Below, the thickness of a film with (001) faces is varied for PdP2 (C2/c) until its surface energy lies within 0.007 J/m² of 1.369 J/m². The calculations were done in UPET with PET-OMat-S. Results can be looked up for the settings 5, 7.5, 9.9 and 12.4 Å, but not for any intermediate setting.

We start at 5 Å, which gives 1.248 J/m². The first run was made at an extreme setting, and the result was below the target. Only one side of the range is left to try. With 7.5 Å the value is 1.368 J/m². With this result the target of 1.369 J/m² is met, and the search ends.